The aim is to find the biaxial strain in its plane at which the band gap of Sn2TeS (single layer) reaches 1.02 eV, to within 0.03 eV. This is determined from calculations with HSE06@PBE in GPAW 26.7.0. The crystal structures were relaxed beforehand with PBE. Results can only be obtained for 0, +1, +2 and +4 %.

At +4 %, the first calculation gives 1.10 eV. With the first result too high at an end of the range, only one side of the settings was left to try. Setting +2 % came next and yielded 0.96 eV. No setting meets the tolerance. The target of 1.02 eV lies between the results for the neighbouring settings +2 % and +4 %, but neither is close enough. The nearer is +2 %, with 0.96 eV, and a straight line between the two results reaches the target at about +2.9 %.